We look for a crystal among 10 crystals that contain copper with a shear modulus of 17.26 GPa. A result within 2.00 GPa counts. Each candidate is calculated on its own with SevenNet-l3i5 in SevenNet.

The table below lists the volume per atom of each candidate. These values come from earlier calculations.

| candidate | structure | volume per atom (Å³) |
|---|---|---|
| KCuAs | P6_3/mmc | 25.254 |
| CoCu | P-3m1 | 11.461 |
| LiAl4Cu3O8 | C2 | 11.722 |
| Cu3Pt | Cu3Au type | 12.909 |
| GaCuSeS | Cc | 20.794 |
| CuAgAu2Sn4 | P2/m | 22.692 |
| CuAu3 | Cu3Au type | 16.662 |
| Al3CuAg | P3m1 | 16.715 |
| Mg2Cu3Au | R-3m | 15.620 |
| Cu3Ru2 | R-3m | 13.021 |

The choice was guided by earlier results for crystals that contain copper. In that group, those with a larger volume per atom mostly have a lower shear modulus.

We start with KCuAs. The result is 13.08 GPa. Since the result is too low, we look for a smaller volume per atom. CuAgAu2Sn4 has 22.692 Å³. Its result is 16.02 GPa. It meets the target within the tolerance. The search needed two runs to find this crystal.